At what biaxial strain in the (001) plane does the volume per atom of Al2GaAs3 (I-4m2) reach 23.604 Å³, to within 0.040 Å³? Calculations with MACE-MPA-0 in MACE answer the question. The calculations can only be run at a fixed set of settings, however: -2, -1, 0, +1 and +2 %.

The opening run is made at +2 % and returns 23.871 Å³. So far the value is too high. Since stretching a crystal usually gives it more volume, the next setting to try is +1 %, which gives 23.685 Å³. The last step went the right way but not far enough, so the next run is at 0 %, further on. It gives 23.495 Å³. The target of 23.604 Å³ falls in the gap between two neighbouring settings, 0 % and +1 %, and neither result is within the tolerance. The search therefore stops with +1 % as the closest, at 23.685 Å³. Drawing a straight line between the two results suggests the target would be met at about +0.6 %.